We search 12 crystals that contain selenium for a maximum lasting d-shell moment of 0.441 μB, within 0.100 μB. One candidate is calculated at a time, with PBEsol+DMFT in w2dynamics. The structures used here come from an earlier relaxation with PBEsol. DMFT describes the paramagnet at 600 K. Below is the maximum instantaneous d-shell moment for each candidate. These values come from earlier calculations.

```
candidate	structure	max. instantaneous moment of a d shell (μB)
NiAg2GeSe4	Pmn2_1	1.0
BaTiSe3	P4mm	1.5
FeCu3Se2S2	Cmm2	2.6
PdPt3Se8	R-3	0.9
PdPtSe4	P2_1/c	0.9
Cr2CoSe4	C2/m	3.4
CoAg2GeSe4	Pmn2_1	2.8
FeAg2GeSe4	Pmn2_1	3.9
Ba2CoCu2Se2O2	I4/mmm	2.7
Nb2Se5	C2/m	1.7
PdSe2	Pa-3	0.9
Ba2CoAg2Se2O2	I4/mmm	2.7
```

In earlier results for crystals that contain selenium, the maximum instantaneous d-shell moment and the maximum lasting d-shell moment mostly rise together. A larger maximum instantaneous d-shell moment points to a larger maximum lasting d-shell moment. This guides the search.

Candidate 1 is PdPt3Se8, with a result of 0.064 μB. Too low. We pick a candidate with a larger maximum instantaneous d-shell moment, NiAg2GeSe4 (1.0 μB). The result is 0.447 μB. This crystal is the match. The search took two runs.